Suppose we need a crystal with an elastic constant C12 of 205 GPa, within 7 GPa, and we have 12 crystals of space group P-6m2 to choose from. The elastic constant C12 is calculated with PET-MAD-S 1.6 in UPET, one candidate at a time.

For each candidate we also know the volume per atom from previous calculations. These values are collected in the following table.

```
candidate,volume per atom (Å³)
InCu2Sb,18.710
Y2TlAs3,25.541
Al6CuIr,15.317
Zr4HgGeC2,17.308
Hf2WMoN4,10.610
Cs3Br2Cl,46.388
Cs4PCl,40.285
ZrHf3Nb4N8,11.125
Li6SeC,13.311
RuMoGe,14.563
GaIr2Sb,17.910
Na2IN,25.015
```

We can let earlier results guide the search. Among crystals of space group P-6m2, those with a larger volume per atom have mostly shown a lower elastic constant C12. A first calculation for Cs3Br2Cl gives 10 GPa. To bring the value up toward the target, we pick a crystal with a smaller volume per atom, namely Al6CuIr with 15.317 Å³. It yields 148 GPa. That falls short of the target, so we move to a smaller volume per atom and calculate ZrHf3Nb4N8 (11.125 Å³). The result is 140 GPa. With ZrHf3Nb4N8, the value went the wrong way, so the volume per atom cannot be the only thing that counts. The search goes on. To bring the value up toward the target, we pick a crystal with a smaller volume per atom, namely Hf2WMoN4 with 10.610 Å³. It yields 199 GPa. With this result we have found the crystal we were after, and no further calculations are needed. In total, the search for 205 GPa took four runs.